Tuning the mean nearest-neighbour distance of TiAl (P4/mmm) by pressure

For TiAl (P4/mmm), at which pressure does the mean nearest-neighbour distance come to 2.7664 Å within 0.0030 Å? This is settled by PBE calculations in CP2K. Worth bearing in mind that runs are limited to 0, 2, 4, 6 and 8 GPa.

A first calculation at 0 GPa comes out at 2.8247 Å. 4 GPa was chosen next because pressure usually brings the atoms closer together and the last value was too high. It comes out at 2.7942 Å. On a straight line through the last two results, the target would lie at about 7.6 GPa. The nearest setting to hand is 8 GPa. It gives 2.7671 Å. 8 GPa gives 2.7671 Å, close enough to 2.7664 Å. Search closed after three runs.